Matching a required band gap within a set of crystals of space group Fdd2

Among 12 crystals of space group Fdd2, one is sought whose band gap equals 1.354 eV within 0.100 eV. The candidates are calculated one after the other with PBEsol in VASP. The mean nearest-neighbour distance of each candidate is known from earlier calculations and is listed below.

| candidate | mean nearest-neighbour distance (Å) |
|---|---|
| Nb3AsP2 | 2.531 |
| ZnPCN | 1.531 |
| TaNb2P3 | 2.515 |
| Ta2Te2Se9 | 2.508 |
| NaBiTe2 | 3.029 |
| Sr3P4 | 2.573 |
| In2O3 | 2.120 |
| Eu2AlPd2 | 2.741 |
| BaTeF6 | 2.121 |
| As2O3 | 1.799 |
| BaSbBr | 3.072 |
| As2Se5 | 2.374 |

The choice is guided by earlier results for crystals of space group Fdd2: where the mean nearest-neighbour distance is larger, the band gap mostly takes a smaller value. The search begins with BaTeF6. Its band gap is calculated to be 5.069 eV. As the value exceeds the target, the next candidate should have a larger mean nearest-neighbour distance. This is BaSbBr, at 3.072 Å, which gives 0.000 eV. The last two results suggest, by a linear estimate, a mean nearest-neighbour distance of about 2.818 Å. Eu2AlPd2 is closest among those left, at 2.741 Å. It yields 0.000 eV. As the value falls short of the target, the next candidate should have a smaller mean nearest-neighbour distance. This is As2Se5, at 2.374 Å, which gives 1.384 eV. The result matches the target of 1.354 eV within the tolerance, so this crystal is the one looked for, found after four runs.